### Crystals that contain tellurium and the search for a wanted volume per atom

Which of 11 crystals that contain tellurium has a volume per atom of 26.35 Å³, within 0.50 Å³? We calculate the volume per atom with r2SCAN+rVV10 in VASP 6.6.1, one candidate at a time. Before any calculation, we have the mean atomic mass of every candidate, as follows.

```
candidate    structure  mean atomic mass (u)
MoTe2            P-6m2                   117
Be2TeSe4        I4/mmm                    66
ZnCd2Te3         P-3m1                   112
BaTeH6          P4/mmm                    34
NaScTe2         P4/mmm                    81
SnTe       zinc blende                   123
HgTe       zinc blende                   164
CdTe          wurtzite                   120
BaTeH6           Fm-3m                    34
ZnHg2Te3         P-3m1                   142
SnTe         rock salt                   123
```

Earlier calculations on crystals that contain tellurium reveal a trend: the crystals with a higher mean atomic mass mostly show a larger volume per atom as well. The search follows this trend.

We take BaTeH6 (Fm-3m) first and obtain a volume per atom of 23.31 Å³.

We are below the target and move to Be2TeSe4, whose mean atomic mass of 66 u is higher. This gives 23.45 Å³.

Since the result falls short of the target, the next candidate has a higher mean atomic mass. We take ZnCd2Te3 (112 u) and find 26.24 Å³.

This is the crystal the search looks for, and the search ends after three runs.